Band gap of AlN (wurtzite) as a function of biaxial strain in the (0001) plane

Search over biaxial strain in the (0001) plane for AlN (wurtzite). Goal: band gap = 4.62 eV within 0.02 eV. Runs: AM05, SIESTA 5.4.2. Runs are available only at -2.25, -1.5, -0.75 and 0 %.

Initial setting 0 %, result 4.24 eV. Result of the first run is below the target. That run already sat at the limit of the range, so the search can only move one way. −0.75 % gives 4.40 eV. A line through the last two results gives about −1.78 %. Nearest setting is −1.5 %, result 4.56 eV. The last step helped but did not reach the target, so −2.25 % is next. It gives 4.63 eV. That meets the tolerance. No further runs needed. Interpolated setting for exactly 4.62 eV: about −2.143 %.